Question: which of 8 crystals that contain tin has a maximum zone-centre phonon frequency without LO shift of 801 cm⁻¹, within 20 cm⁻¹? Method: PET-OMat-S in UPET 0.3.1, one candidate per run. For all candidates, the mean atomic mass is known in advance. It is listed here.

| candidate | mean atomic mass (u) |
|---|---|
| ZrSiGe3SnN8 (Pm) | 40.6 |
| Hf3Ge2SnC2 (P3m1) | 102.9 |
| Hf6GaSn (P-6m2) | 157.4 |
| Co3Pd3Sn2 (R-3m) | 91.7 |
| Hf4Sn3 (P6/mmm) | 152.9 |
| Si2SnC3 (I-4m2) | 35.2 |
| BaCaSn2O6 (P4/mmm) | 51.1 |
| Ni2AgSn (F-43m) | 86.0 |

Among crystals that contain tin, those with a higher mean atomic mass mostly have a lower maximum zone-centre phonon frequency without LO shift. The search uses this as a guide.

1. The first candidate is Ni2AgSn. Its maximum zone-centre phonon frequency without LO shift comes out at 188 cm⁻¹.
2. The result is below the target. The next candidate should have a lower mean atomic mass. ZrSiGe3SnN8, at 40.6 u, gives 887 cm⁻¹.
3. The last two points, joined by a straight line, reach the target near a mean atomic mass of 46.2 u. BaCaSn2O6 is the nearest candidate left (51.1 u). It gives 735 cm⁻¹.

Search closed without a match after three runs. The results so far and the search rule put the wanted mean atomic mass between 40.6 u and 51.1 u. No untried candidate has a mean atomic mass in that interval. The closest result was that of BaCaSn2O6, at 735 cm⁻¹.